## Determination of the biaxial strain in the (0001) plane required for a given density of FeH2O2 (P-3m1)

This section determines, by calculation with rev-vdW-DF2 in VASP, the biaxial strain in the (0001) plane that gives FeH2O2 (P-3m1) a density of 3.75 g/cm³ to within 0.01 g/cm³. At settings other than -0.8, 0, +0.8 and +1.6 %, no runs could be done.

The first run, at 0 %, gives 3.72 g/cm³.

It is known that stretching a crystal usually lowers its density. With the current value too low, the search therefore moves to -0.8 %, where the result is 3.75 g/cm³. Since this value satisfies the tolerance, the search terminates after two runs.